One of 14 crystals of space group R3m is wanted whose isotopically pure lattice thermal conductivity at 300 K is 18.1 W/(m K) within 2.0 W/(m K). The isotopically pure lattice thermal conductivity at 300 K comes from PET-OMat-S runs in UPET, one crystal per run. The Debye temperature of each candidate is known from earlier calculations:

| candidate | elastic Debye temperature (K) |
|---|---|
| Ga3B2P5 | 527.11 |
| Al4CdAs4S | 345.61 |
| Ga4SbAs2P | 304.38 |
| ScInN2 | 411.15 |
| In4SbAs2P | 220.70 |
| Ga5SbAs3P | 310.73 |
| Al4As3P | 410.33 |
| In7As6P | 242.82 |
| Zn5TeSeS3 | 286.54 |
| Al4CdAs4Se | 328.84 |
| Al4SbAs2P | 366.50 |
| Ga7Sb2As2P3 | 313.05 |
| Al5SbAs3P | 372.03 |
| GaAlAs2 | 348.12 |

Guide for the choice: in earlier results for crystals of space group R3m, the isotopically pure lattice thermal conductivity at 300 K was mostly higher where the Debye temperature was higher. Starting with Al4As3P, the isotopically pure lattice thermal conductivity at 300 K comes out at 47.8 W/(m K). Too high, so next comes a crystal with a lower Debye temperature: Zn5TeSeS3, at 286.54 K. It gives 7.0 W/(m K). Linear estimate: Debye temperature ≈ 320.22 K. Closest remaining candidate: Ga7Sb2As2P3, at 313.05 K. Result: 11.6 W/(m K). A straight line through the last two results puts the target at a Debye temperature of about 350.51 K. Nearest among the rest is GaAlAs2 (348.12 K), which gives 34.4 W/(m K). From the last two results, a linear estimate puts the target near a Debye temperature of 323.05 K. The next candidate is therefore Al4CdAs4Se, with 328.84 K. It gives 13.4 W/(m K). The linear estimate is a Debye temperature of about 333.16 K. Of the remaining candidates, Al4CdAs4S comes closest with 345.61 K, and it gives 17.0 W/(m K). The crystal fits the target 18.1 W/(m K). The search is finished.